This page records a search among 10 crystals of four elements for an effective electron mass of 0.329 mₑ (tolerance 0.010 mₑ). Each candidate was calculated individually with LDA as implemented in Quantum ESPRESSO 7.5.

The table below gives, for each candidate, the minimum direct gap obtained in earlier calculations.

```
candidate     structure  minimum direct gap (eV)
TiZnWO6              Cm                      2.6
Ba3NaBiO6          R-3c                      2.2
La2Ti3Ag2O10     I4/mmm                      1.9
ScGaInN3           C2/m                      1.9
KLaTi2O6         P4/mmm                      2.0
ZnGa4CdO8         F-43m                      2.2
Sc2AlGaO6         P-6m2                      3.5
MgZnHgTe3          P3m1                      0.4
HfTiSn2O6         Fm-3m                      1.7
CsBa2PBr2         P-6m2                      1.2
```

Within crystals of four elements, the minimum direct gap and the effective electron mass have mostly risen together in earlier results, those with a larger minimum direct gap having a larger effective electron mass. The next candidate is chosen accordingly.

The value obtained for TiZnWO6, the starting candidate, is 1.511 mₑ. To lower the result, a candidate with a smaller minimum direct gap is needed. MgZnHgTe3, at 0.4 eV, gives 0.046 mₑ. To raise the result, a candidate with a larger minimum direct gap is needed. CsBa2PBr2, at 1.2 eV, gives 0.333 mₑ. Since the value is within the tolerance, this crystal is identified as the one sought, and no further candidates need to be examined.